I sought the biaxial strain in the (110) plane at which the in-plane stress of Ti2C (Fd-3m) comes to −2.9 GPa with a tolerance of 0.5 GPa, running PBEsol calculations in Quantum ESPRESSO 7.5 at several settings. The available data are limited to the settings -1.6, -0.8, +0.8 and +1.6 %.

I started the search at +1.6 %, where the value comes out as 5.0 GPa.

The search has so far produced a value that is too high. As more stretching needs more tensile stress, the setting to try next is −0.8 %. Its result is −2.6 GPa. That is close enough to −2.9 GPa, and the search is complete.